A c-axis Drude plasma energy of 8.5 eV, within 0.1 eV, is targeted for Tl (hcp) by varying the pressure. All runs were made in SIESTA with LDA. The structures used were not relaxed with the present method but had been relaxed earlier with PBE. Only a fixed set of settings can be used for the runs, namely 0, 1.5, 3 and 4.5 GPa.

The first run, at 0 GPa, gives 8.2 eV. A result that is too low at the edge of the range leaves only one direction open. Accordingly, 1.5 GPa was chosen next, giving 8.5 eV. That lies within the tolerance, and no further runs were needed.